For BN (P-6m2), we want a band gap of 4.003 eV (within 0.008 eV) and ask which pressure gives it. Calculations with LDA in Elk were used to find out. The structures we used were relaxed beforehand with a different method, rVV10. The runs were limited to 0, 2, 4 and 8 GPa, so no other settings were available to us.

We started at 0 GPa and got 4.162 eV. The value from the first run, at the extreme setting, was too high. With only one direction left to go, we moved on to 2 GPa. This run gave 4.135 eV. The last step went the right way but not far enough, so we went on to 8 GPa. It gives 3.998 eV. We stopped here, since this result is within the tolerance. In total the search took three runs.